At what strain along [001] under uniaxial stress does the band gap of CsLaSn2O6 (P4/mmm) reach 1.12 eV, to within 0.01 eV? Calculations with PBEsol in VASP answer the question. Any answer has to come from a short list, since runs are available at -1.5, -1, -0.5 and 0 % and nowhere in between.

We begin at 0 %, which yields 1.04 eV. The search began at an extreme setting, and the result came out too low. That leaves settings on one side only. Trying -1 % next gives 1.12 eV. The result is within the tolerance, so the search finishes after two runs.